This brief seeks the biaxial strain in the (001) plane that brings the minimum direct gap of GaHO2 (Pmn2_1) to 3.203 eV within 0.030 eV, using optB88-vdW in CP2K. Structures come from an earlier relaxation with r2SCAN. Runs can be performed only at -1, 0, +1 and +2 %.

A first run at 0 % yields 3.377 eV. The value is too high. With only one run the direction is unknown, so a second run follows at -1 %, giving 3.570 eV. From the last two runs, a linear estimate places the target at roughly +0.9 %. The run at +1 %, the nearest setting, yields 3.188 eV. That meets the target of 3.203 eV within the tolerance, and the search stops after three runs.